# Volume per atom of crystals of three elements: locating a target value

Task: find, among 15 crystals of three elements, a crystal whose volume per atom is 11.5 Å³ (tolerance 1.0 Å³). Method: PBE, program: VASP 6.6.1, one candidate per run. For each candidate, the mean atomic mass is already available:

```
candidate         structure  mean atomic mass (u)
Cs3CoGe4               Pmmn                 93.52
GeSn2Te3              P-3m1                115.47
ZnBe3O4                Amm2                 19.55
GdMnPb             P6_3/mmc                139.80
YFeSi                P4/nmm                 57.61
Sc2Fe3Ge5              Ibam                 62.06
V5W3Ge                 Fmm2                 97.65
TiMo2N3               P-3m1                 46.96
ScGaN2               P4/mmm                 35.67
Mn3IrN                P-4m2                 74.21
RbNiF3     cubic perovskite                 40.23
Mg14SiBi               Amm2                 36.08
WMo6C7                   Cm                 60.26
Y2Te2Se               P-6m2                102.40
Ho4Co7Si2              Pbam                 86.80
```

Within crystals of three elements, earlier results show that candidates with a higher mean atomic mass mostly have a larger volume per atom. The next candidate is chosen accordingly.

For Cs3CoGe4, the first candidate, the calculated volume per atom is 36.4 Å³. Since the value exceeds the target, we move to a lower mean atomic mass and take ScGaN2, whose mean atomic mass is 35.67 u. The result is 10.8 Å³. This is the crystal that was looked for. The search took two runs.